At which biaxial strain in the (001) plane does the density of TiCu4S4 (I-42m) reach 4.95 g/cm³, within 0.01 g/cm³? We answer this with calculations using PET-OMAD-S+D3(BJ) in UPET 0.3.1. Runs can be done at -4.5, -3, -1.5 and 0 %, and at no other setting.

The first run, at -1.5 %, gives 5.01 g/cm³. The next run uses 0 % and gives 4.95 g/cm³. This choice follows from two facts: the value so far is too high, and stretching a crystal usually lowers its density. This lies within the tolerance around the target, and the search is complete after two runs.